For GeTe (single layer), the question is which biaxial strain in its plane gives a minimum direct gap of 1.16 eV, with a tolerance of 0.02 eV. The runs use HSE06@PBE in GPAW 26.7.0. The geometries come from an earlier relaxation with PBEsol. Calculations are available only at -3, -1.5, 0, +1.5 and +3 %.

A first run at -1.5 % yields 0.79 eV.

The result lies below the target. Since one run cannot show the direction, a second one is made at -3 %. It yields 0.51 eV.

By a linear estimate from the last two runs, the target lies at about +0.5 %. The closest setting that can be used is 0 %, and it gives 1.02 eV.

The last two runs, joined by a straight line, point to about +0.8 %. The nearest setting on offer is +1.5 %. It gives 1.12 eV.

The last step helped but fell short, so +3 %, further on, comes next. It yields 1.22 eV.

No available setting meets the target of 1.16 eV. Its value lies between the results for the neighbouring settings +1.5 % and +3 %, but both miss the tolerance. The nearest is +1.5 %, at 1.12 eV, and a linear interpolation places the target at about +2.1 %.